## Picking out a crystal with the right band gap from crystals that contain indium

Among 11 crystals that contain indium, we look for one whose band gap comes to 1.51 eV, allowing 0.06 eV either way. We calculate the band gap with PBEsol in FLEUR, one crystal at a time. These calculations did not relax the structures themselves. The structures had already been relaxed with PBE. We already know the mean atomic mass of every candidate. It is shown in the table below.

\begin{tabular}{lr}
\hline
candidate & mean atomic mass (u) \\
\hline
In2SbAs (Pmn2\_1) & 106.6 \\
ScInN2 (C2/m) & 46.9 \\
InAu (CsCl type) & 155.9 \\
AlInP2 (P3m1) & 50.9 \\
In2AsN (Pmn2\_1) & 79.6 \\
Al3InSb2As2 (Cmm2) & 73.6 \\
InNi3Sn3 (Cm) & 92.4 \\
Y6ScInN8 (R-3m) & 50.3 \\
InAs (rock salt) & 94.9 \\
AlIn2N3 (Cmc2\_1) & 49.8 \\
AlIn3O6 (R3) & 46.7 \\
\hline
\end{tabular}

Let us use what is already known about crystals that contain indium. For these crystals, earlier results show that a higher mean atomic mass mostly comes with a smaller band gap, and this helps us decide which candidate to try.

First we take AlInP2, for which the band gap is 1.22 eV.

Since the value is too low, a crystal with a lower mean atomic mass is chosen next. This is ScInN2, with 46.9 u, and it gives 1.40 eV.

Too low. So the next pick has a lower mean atomic mass. AlIn3O6, with 46.7 u, gives 1.53 eV.

This falls within the tolerance, so the search is complete after three runs, and this crystal is our answer.